Which strain along [010] under uniaxial stress gives CaMgSi2O6 (C2/c) a transverse strain of -0.215 % within 0.030 %? Calculations with PET-OMat-S in UPET 0.3.1 answer this. The accessible settings are limited to -1.5, -0.75, +0.75 and +1.5 %.

The search begins at +0.75 %, with a result of -0.160 %. The current value is too high. It is known that a crystal that is stretched in one direction usually shrinks across it. Accordingly, +1.5 % comes next and yields -0.314 %. No setting meets the target. Adjacent settings +0.75 % and +1.5 % give results on either side of -0.215 %, neither within the tolerance. With -0.160 %, +0.75 % is the closer of the two. A linear estimate between them places the target at about +1.02 %.